## Target ionisation energy within films with (100) faces: candidate search

Among 11 films with (100) faces, one with an ionisation energy of 5.87 eV within 0.20 eV is searched for. Each candidate is calculated in turn with PBEsol using Quantum ESPRESSO 7.5. The table below lists the band gap of every candidate, as obtained in earlier calculations.

```
candidate      crystal structure    film  band gap (eV)
GeO2(100)               P4_12_12   5.0 Å            3.6
InHO2(100)                Pmn2_1   4.9 Å            1.6
Mg2Ge3O8(100)               C2/m   4.9 Å            3.2
Ca4SbAsO(100)               I4mm   4.6 Å            1.0
NbAlO4(100)                 C2/m  17.4 Å            3.2
Sn4PbSe5(100)             I4/mmm   8.5 Å            0.7
Mg5TeS4(100)               I-4m2   4.1 Å            1.2
BaPbO3(100)               I4/mcm   6.0 Å            0.9
SrCu2S2(100)              I4/mmm  11.2 Å            0.3
AlNO4(100)                  P2_1   7.8 Å            2.2
ZrHfO4(100)                 Pmmn   3.6 Å            3.7
```

In choosing among the candidates, use is made of the observation that, for films with (100) faces, a larger band gap mostly goes with a higher ionisation energy.

First, GeO2(100) is calculated. Its ionisation energy is 8.42 eV. Since the value is too high, InHO2(100) is calculated next for its smaller band gap of 1.6 eV. The result is 6.12 eV. From a straight line through the two latest results, a band gap of about 1.4 eV is expected. Of the remaining crystals, Mg5TeS4(100) (1.2 eV) is nearest, giving 4.48 eV. The search was ended without a match. From the results obtained and the rule applied in the search, the wanted crystal is expected to have a band gap between 1.2 eV and 1.6 eV, but none of the untried candidates falls in this range. The closest value was found for InHO2(100), at 6.12 eV.